The task is to find which of 13 crystals that contain cadmium has a Debye temperature of 282.6 K, within 10.0 K. The Debye temperature is calculated for one candidate at a time with SevenNet-l3i5+D3(BJ) in SevenNet 0.13.0.

Values of mean nearest-neighbour distance for each candidate, from earlier calculations, are listed below.

```
candidate    structure  mean nearest-neighbour distance (Å)
Cd3Bi2S2Cl8       C2/m                                2.620
CdGeO3            R-3c                                1.987
Be3Cd3Se5S        P3m1                                2.326
HfCd4SiO8         P2/m                                2.046
ZnCdSe2            R3m                                2.506
CdHgS2            P3m1                                2.550
InCdAgSe3           Cm                                2.604
CdPdO3              Cc                                2.001
InCdAgSe3           Cc                                2.602
MgZn2CdO4           Pm                                2.006
CdHgTeSe           R3m                                2.701
CdS             P6_3mc                                2.540
Cd4SiGeO8         P2/m                                1.993
```

Earlier results show that Debye temperatures of crystals that contain cadmium mostly fall as their mean nearest-neighbour distances rise. The choice of candidates follows this.

1. Starting with Cd3Bi2S2Cl8, the result is 168.8 K.
2. Below target. Next is Be3Cd3Se5S, with a smaller mean nearest-neighbour distance (2.326 Å). Result: 193.2 K.
3. Too low. Moving to a smaller mean nearest-neighbour distance, the next run is HfCd4SiO8 (mean nearest-neighbour distance 2.046 Å), with a result of 369.6 K.

The search ends without a match. Based on the results so far and the selection rule, the wanted crystal should have a mean nearest-neighbour distance between 2.046 Å and 2.326 Å, but none of the remaining candidates falls in that range. The closest result was that of HfCd4SiO8, at 369.6 K.